## Share of Cd replaced by Zn and the band gap of CdTe (zinc blende)

For CdTe (zinc blende), the question was at which share of Cd replaced by Zn its band gap would equal 1.01 eV, within 0.03 eV. It was answered with PBEsol calculations run in Quantum ESPRESSO. Runs were possible only at 0, 25, 50, 75 and 100 %.

A first run was made at 50 %, giving 0.82 eV. The value fell short of the target, and one run alone gave no direction. A run at 0 % followed and gave 0.62 eV.

A straight line through the last two runs reached the target at about 98 %. The nearest available setting was 100 %, which gave 1.26 eV. The runs at 50 % and 100 % bracketed the target. A run at 75 %, between the two, gave 1.01 eV. Since this lay within the tolerance, the search was complete.

The table below gives the full list of runs described above, ordered as they were made.

```
share replaced (%)  band gap (eV)
50                           0.82
0                            0.62
100                          1.26
75                           1.01
```